For Al6AsP5 (P3m1), we vary the biaxial strain in the (0001) plane until the band gap matches 1.29 eV to within 0.01 eV, calculated with PBEsol in VASP. Calculations are available only at -1, 0, +1 and +2 %.

At 0 %, the initial calculation yields 1.15 eV. Too low, but a single point leaves the direction open, so a second run follows at -1 %. It yields 1.04 eV. The last two results, joined by a straight line, meet the target at roughly +1.3 %. At +1 %, the nearest setting, the calculation yields 1.24 eV. The result moved toward the target without reaching it. A run further on, at +2 %, returns 1.29 eV. No further adjustment is required, as this result meets the tolerance.